At what shear strain ε_xy does MgO (rock salt) have an energy above the undeformed crystal of 4.8 meV/atom, within 0.3 meV/atom? This is determined by calculation, using PBEsol in the unnamed plane-wave code. The settings that can be calculated are +0.29, +0.57, +0.86, +1.14, +1.43, +1.71 and +2 %. Values in between cannot be run.

We began at +1.14 %, which gives 2.2 meV/atom. It is known that the energy rises as the crystal is deformed further. As the present value is too low, the next run uses +2 %, which returns 6.8 meV/atom. With the target bracketed by +1.14 % and +2 %, the next run was made at +1.71 %: 4.9 meV/atom. The target is met at +1.71 %, with 4.9 meV/atom. The search took three runs.

The following table summarises every run, in the sequence in which each was made.

| strain (%) | energy above the undeformed crystal (meV/atom) |
|---|---|
| 1.14 | 2.2 |
| 2 | 6.8 |
| 1.71 | 4.9 |